The biaxial strain in the (11-20) plane at which ReWSe2S2 (P-6m2) reaches a given volume per atom

At what biaxial strain in the (11-20) plane does the volume per atom of ReWSe2S2 (P-6m2) come to 17.58 Å³, within 0.05 Å³? This is answered by calculations with PBE+D3(BJ), carried out in GPAW. The settings covered by the runs are -1.6, -0.8, 0, +0.8 and +1.6 %. No other settings can be checked with this data.

The first setting tried is 0 %, and the result is 18.10 Å³. We know that stretching a crystal usually gives it more volume. With the value so far too high, the next run is placed at -0.8 %. It gives 17.84 Å³. A straight line through the last two runs reaches the target at about -1.60 %. The nearest available setting is -1.6 %, which gives 17.60 Å³. That lies close enough to the target of 17.58 Å³, so no further runs are needed.